# Tuning the ionisation energy of ThSiO4 (I4_1/amd) by varying the thickness of a film with (110) faces

The aim was an ionisation energy of 7.89 eV for ThSiO4 (I4_1/amd), within 0.01 eV, by varying the thickness of a film with (110) faces. Calculations used HSEsol in the unnamed plane-wave code. The crystal structures had been relaxed beforehand with r2SCAN. Only 5, 7.6, 10.1 and 12.6 Å are available as settings for the runs.

The first run, at 10.1 Å, gives 8.10 eV. Since the result is too high, we tried 7.6 Å to see the trend. It gives 8.07 eV.

We went further in the same direction, to 5 Å. This gives 7.90 eV. This lies within the tolerance, which ends the search after three runs.